For NiAs (NiAs type), the strain along [11-20] under uniaxial stress is varied until the volume per atom comes within 0.004 Å³ of 14.575 Å³. All runs use PBE in VASP. Only 0, +0.75, +1.5 and +2.25 % can be used as settings.

The first run, at +1.5 %, gives 14.603 Å³.

So far the result is too high. Since stretching a crystal usually gives it more volume, the search moves to 0 %. The value there is 14.548 Å³.

A linear estimate from the last two runs puts the target near +0.74 %. The run is made at +0.75 %, the closest available setting. The result is 14.576 Å³.

The result meets the target within the tolerance. No further runs are needed.